Among 17 films with (010) faces, one is sought whose ionisation energy equals 5.06 eV to within 0.10 eV. Calculations with PBE in GPAW are made for a single candidate at a time.

Earlier calculations give the following values of mean nearest-neighbour distance for the candidates.

```
candidate       crystal structure    film  mean nearest-neighbour distance (Å)
Al3AsP2(010)                 Imm2  11.8 Å                               2.3779
GaInS3(010)                    Cm   7.7 Å                               2.3011
MgTi2O5(010)                 Cmcm   9.8 Å                               1.8749
CuSbSe2(010)                 Pnma   8.1 Å                               2.4366
AlGa2As3(010)                Imm2  12.2 Å                               2.4778
KYC4(010)                    C2/m   7.7 Å                               1.7449
ZrHf3O8(010)                 Cmmm   6.9 Å                               2.0032
AlIn4As5(010)                  Cm   4.3 Å                               2.5494
Ba6SiGeI4(010)               Fdd2   7.1 Å                               3.2886
InCuSeS(010)                   Cc  12.1 Å                               2.3760
Ge4SnTe4S(010)                 Cm   6.3 Å                               2.6488
Bi3Sb(010)                     Cm   9.1 Å                               3.0245
SiO2(010)                  Pna2_1  14.2 Å                               1.6179
CuBiTeSe(010)              Pmc2_1  13.1 Å                               2.5362
ScInS3(010)                    Cm   5.7 Å                               2.4402
SiGeO4(010)                  Cmmm  12.4 Å                               1.8181
Al4SbAsP2(010)                 Cm   6.1 Å                               2.4142
```

The choice is guided by earlier results for films with (010) faces, in which a larger mean nearest-neighbour distance usually accompanies a lower ionisation energy.

First to be calculated is CuBiTeSe(010), with an ionisation energy of 4.64 eV. Since the result is below the target, Al3AsP2(010) is chosen next for its smaller mean nearest-neighbour distance of 2.3779 Å. Its result is 5.48 eV. Linear estimate from the last two results: mean nearest-neighbour distance about 2.4571 Å. Closest remaining candidate: ScInS3(010), at 2.4402 Å. Result: 5.85 eV. The result for ScInS3(010) moved away from the target, against the rule of thumb, so the mean nearest-neighbour distance is evidently not the only factor. The search continues. With the value above the target, a candidate with a larger mean nearest-neighbour distance is needed, and AlGa2As3(010) (2.4778 Å) gives 5.10 eV. The result is within tolerance of the target, which identifies this as the crystal sought.